Searching sheets that contain hafnium for a target ionisation energy

This record follows a search through 12 sheets that contain hafnium for an ionisation energy of 6.19 eV, within 0.05 eV. Each candidate is calculated in turn with LDA, using Quantum ESPRESSO. All crystal structures were first relaxed with PBE+D3(BJ), and the calculations were then done on those structures.

The table below lists the band gap of each candidate, taken from earlier calculations.

```
candidate          form  band gap (eV)
HfIN           3 layers           0.86
HfNCl          2 layers           2.14
HfSe2          5 layers           0.28
ZrHfSe4        2 layers           0.24
HfPtS4         3 layers           0.75
HfCdCl6    single layer           3.52
HfTiS4         2 layers           0.21
Zr3HfSe8       2 layers           0.22
HfBrN          3 layers           1.84
HfSeS          2 layers           0.56
ZrHfN2Cl2  single layer           2.06
ZrHf2S6    single layer           1.05
```

The choice is guided by what earlier results show for sheets that contain hafnium: where the band gap is larger, the ionisation energy is mostly higher as well.

The first candidate is HfNCl, whose ionisation energy comes out at 6.41 eV. The value is too high, which points to a smaller band gap. The next choice, HfBrN at 1.84 eV, yields 6.34 eV. Drawing a straight line through the last two results, we expect the target near a band gap of 1.20 eV. ZrHf2S6, with 1.05 eV, is the nearest remaining candidate and gives 6.54 eV. Contrary to the rule of thumb, ZrHf2S6 takes us further from the target. The band gap clearly does not decide everything, and we carry on. Since the result exceeds the target, the next choice is HfSeS, whose band gap of 0.56 eV is smaller. It yields 5.93 eV. From a linear estimate based on the last two results, the target should lie at a band gap of roughly 0.77 eV. We take HfPtS4, whose band gap of 0.75 eV is nearest, and get 6.20 eV. This is the crystal we were looking for, and the search ends here.